Take 11 films that contain zirconium. We're looking for a density of states near the Fermi level of 0.92 states/eV per atom, to within 0.04 states/eV per atom. We compute one candidate at a time, with PBE in SIESTA 5.4.2.

The table below shows the mean nearest-neighbour distance for each candidate. We have these from earlier calculations.

| candidate | crystal structure | film | mean nearest-neighbour distance (Å) |
|---|---|---|---|
| Zr3Hf(0001) | P6_3/mmc | 5.1 Å | 2.9326 |
| Zr4Zn2CoPd(110) | – | 10 Å, Co at the surface | 2.7300 |
| Zr3PbSb2(001) | – | 8 Å, Pb at the surface | 2.9277 |
| MgZrSb2(11-20) | R-3m | 6.0 Å | 2.9082 |
| ZrPtGe2(100) | Pmn2_1 | 8.2 Å | 2.6324 |
| ZrCo2Si2(100) | I4/mmm | 9.3 Å | 2.3608 |
| ZrHf(10-10) | R-3m | 6.3 Å | 3.0062 |
| Zr2TiN3(001) | I4/mmm | 13.5 Å | 2.1805 |
| ZrHfN2(110) | P4/mmm | 6.9 Å | 2.2254 |
| ZrN(10-10) | NiAs type | 5.5 Å | 2.2102 |
| ZrSb(001) | – | 8 Å, Sb at the surface | 2.9081 |

Earlier results on films that contain zirconium tell us something. Mean nearest-neighbour distances and densities of states near the Fermi level mostly rise together there. A larger mean nearest-neighbour distance points to a higher density of states near the Fermi level. That guides the search. Let's begin with ZrSb(001). We get 0.58 states/eV per atom. That's below the target. We go for a larger mean nearest-neighbour distance: Zr3Hf(0001), with 2.9326 Å. Result: 1.68 states/eV per atom. The value is too high, so we move to a smaller mean nearest-neighbour distance. We take MgZrSb2(11-20) (2.9082 Å) and get 0.81 states/eV per atom. Too low. So next we want a larger mean nearest-neighbour distance. That's Zr3PbSb2(001), at 2.9277 Å. It gives 0.92 states/eV per atom. That matches 0.92 states/eV per atom. This is the one. It took four runs.